Calculations with r2SCAN in the unnamed code are used to find the biaxial strain in the (10-10) plane at which the static permittivity of AlN (P6_3/mmc) comes to 44.73, within 2.00. The available runs cover -1.5, -0.75, 0, +0.75 and +1.5 % and nothing in between.

At 0 %, the first calculation yields 20.17.

To see which way the value moves after a first result that is too low, we add a run at +0.75 % and obtain 27.17.

The last step was in the right direction but too small. Pushing on to +1.5 % gives 45.42.

The value meets the target of 44.73 within the tolerance. The search is complete after three runs.

Between the runs, interpolation puts the exact value of 44.73 at about +1.472 %.

The following table collects each run described so far, from first to last.

```
strain (%)  static relative permittivity
0                                  20.17
0.75                               27.17
1.5                                45.42
```